Among 13 films with (11-20) faces, one with an ionisation energy of 4.5 eV (tolerance 0.1 eV) is sought. Each candidate is calculated separately, PBEsol in VASP. Earlier calculations give the band gap of each candidate:

| candidate | crystal structure | film | band gap (eV) |
|---|---|---|---|
| GaInSb2(11-20) | R3m | 8.9 Å | 0.6 |
| Si3GeSn2C4(11-20) | R3m | 3.4 Å | 0.8 |
| Hg2PBr(11-20) | R3m | 4.3 Å | 1.9 |
| GaInAsN(11-20) | R3m | 7.2 Å | 0.2 |
| AlGa2SbP2(11-20) | P3m1 | 8.0 Å | 0.8 |
| MgCdSeS(11-20) | P3m1 | 16.7 Å | 2.0 |
| AlGa4Sb2As3(11-20) | R3m | 8.3 Å | 0.7 |
| AlCuO2(11-20) | P6_3/mmc | 7.1 Å | 1.5 |
| Al2O3(11-20) | R3m | 4.5 Å | 2.9 |
| Zn3SeS2(11-20) | P3m1 | 7.7 Å | 2.3 |
| AlIn2P3(11-20) | P3m1 | 4.1 Å | 1.9 |
| InAuTe2(11-20) | P3m1 | 6.8 Å | 0.6 |
| ZnS(11-20) | wurtzite | 11.3 Å | 2.6 |

The choice of candidates follows a trend seen earlier for films with (11-20) faces. Those with a larger band gap mostly have a higher ionisation energy. Run 1, AlIn2P3(11-20): 5.6 eV. Too high, so a crystal with a smaller band gap is next: GaInSb2(11-20) (band gap 0.6 eV). It gives 4.6 eV. That is within the tolerance around the target of 4.5 eV, so this crystal is the answer. The search took two runs.